**Searching crystals that contain platinum for the desired mean nearest-neighbour distance**

Which of 13 crystals that contain platinum has a mean nearest-neighbour distance of 2.6030 Å, within 0.0200 Å? The candidates were calculated one at a time with PET-OMat-S in UPET 0.3.1 to answer this. The candidates are listed below together with their mean atomic mass, known in advance.

| candidate | structure | mean atomic mass (u) |
|---|---|---|
| Pt2WMo | P4/mmm | 167 |
| NiPt | P4/nmm | 127 |
| Ta2PtWSi3Ge | Pm | 112 |
| FeCoPt | I4mm | 103 |
| Co2PtSi6 | P-3m1 | 53 |
| Pt3Sb | I4/mmm | 177 |
| Al2Ni2PtRu | P4mm | 78 |
| Ca2VPtO6 | C2/m | 42 |
| Ti3Co4Pt | R-3m | 72 |
| AlPtPb | Imma | 143 |
| PtGe2 | P6/mmm | 113 |
| Al6CoPt5 | Cmmm | 100 |
| FePtSiGe | P2_1 | 88 |

Earlier results for crystals that contain platinum show that those with a higher mean atomic mass mostly have a larger mean nearest-neighbour distance, and this guided the choice of candidates.

The search begins with FePtSiGe, which gives a mean nearest-neighbour distance of 2.3537 Å. To raise the value, the search moves to a higher mean atomic mass and takes AlPtPb (143 u), which gives 2.7614 Å. Drawing a straight line through the last two points gives a mean atomic mass of roughly 122 u for the target, and the nearest remaining candidate, NiPt (127 u), yields 2.5366 Å. No untried candidate lies in the range where the search now points. The results so far, read together with the guiding rule, indicate a mean atomic mass between 127 u and 143 u for the wanted crystal, and every candidate not yet computed lies outside it. The search therefore concludes here, with NiPt at 2.5366 Å as the closest result.